Which of the crystals that contain platinum has the minimum direct gap we want

Among 12 crystals that contain platinum, I searched for one with a minimum direct gap of 0.717 eV, within 0.060 eV. The calculations used HSE06 in VASP 6.6.1, one candidate per run. I took structures that had already been relaxed with r2SCAN+D3(BJ).

This table lists the known mean atomic mass of every candidate.

```
candidate           mean atomic mass (u)
TiPtS4 (P2/m)                       61.9
HfPt3Se5S3 (Pm)                    104.6
Tl2Pt4Bi3I3 (Cm)                   183.1
PtSn2Se5S (Cm)                      95.5
Pt3SnS8 (C2/m)                      80.0
Pt3SnSe8 (C2/m)                    111.3
HfPtSe2S2 (P3m1)                    99.3
PtSnS4 (P3m1)                       73.7
HfPt3Te4Se4 (P3m1)                 132.5
PtSnTe2S2 (P2/m)                   105.5
PtSnS4 (P2/m)                       73.7
HfPtS4 (P3m1)                       83.6
```

I went by a trend seen in earlier results for crystals that contain platinum. Those with a higher mean atomic mass mostly have a smaller minimum direct gap.

I started with PtSn2Se5S, which gives 1.789 eV.

Too high, so I picked HfPt3Te4Se4, whose mean atomic mass is higher at 132.5 u. Its result is 0.671 eV.

That matches the target of 0.717 eV. The search ends with this crystal, after two runs.